For CdSe (wurtzite), the share of Cd replaced by Zn is varied until the lattice parameter a equals 4.222 Å within 0.020 Å. Each run is a PET-OMAD-S calculation in UPET. Runs are available only at the following settings: 0, 25, 50, 75 and 100 %.

A first calculation at 100 % returns 3.976 Å. Result of the first run, made at an extreme setting: too low. This leaves settings on one side only. 75 % is run next and gives 4.045 Å. Drawing a straight line through the last two points puts the target near 11 %. The run at 0 %, the closest available setting, gives 4.302 Å. By a linear estimate, the target lies at about 23 %. Running at the nearest available setting, 25 %, gives 4.209 Å. The target of 4.222 Å is met within tolerance, and the search stops here.

The following table records each run described above, in the order performed.

```
share replaced (%)  a (Å)
100                 3.976
75                  4.045
0                   4.302
25                  4.209
```